### Target uniaxial stress of Hf2Ni2Sn (P4/mbm): search over strain along [001] under uniaxial stress

For Hf2Ni2Sn (P4/mbm), the strain along [001] under uniaxial stress is varied until the uniaxial stress is 0.465 GPa within 0.050 GPa. All runs use SevenNet-0 in SevenNet. No settings other than -1, -0.5, +0.5 and +1 % are available for runs.

First run at -0.5 %: -0.263 GPa. So far the result is too low, and because more stretching needs more tensile stress, the search moves to +0.5 %: 0.241 GPa. Taking the last two runs as a straight line, the target falls at about +0.94 %. The closest setting available, +1 %, yields 0.436 GPa. That is close enough to the target, so the search stops here.